For HfPtS4 (P2/m), the mean nearest-neighbour distance depends on the biaxial strain in the (100) plane. This search finds the biaxial strain in the (100) plane that gives a mean nearest-neighbour distance of 2.449 Å, within 0.001 Å. The calculations are done with vdW-DF-C09 in SIESTA 5.4.2. Only the settings -1, 0, +1 and +2 % are available for runs.

The starting setting is 0 %. The calculated value there is 2.453 Å. The value so far is too high. Since stretching a crystal usually moves its atoms apart, the next setting is taken from the side this points to. That setting is -1 %. It gives 2.449 Å. This meets the tolerance. The workflow ends the search.